For Ba2ZrTiO6 (P4/mmm), we seek the biaxial strain in the (100) plane at which the volume per atom comes to 13.981 Å³ within 0.020 Å³, using PET-OMat-S calculations in UPET 0.3.1. Calculations are available only at -2.4, -1.6, -0.8 and 0 %, so the answer must be chosen from these settings.

A first calculation at 0 % yields 14.141 Å³.

The value so far is too high. Since stretching a crystal usually gives it more volume, the next run uses -1.6 %, which gives 13.832 Å³.

A linear estimate from the last two results puts the target at about -0.83 %, so the run is made at -0.8 %, the closest setting available, and gives 13.986 Å³.

This meets the target of 13.981 Å³ within the tolerance, and no further runs are needed.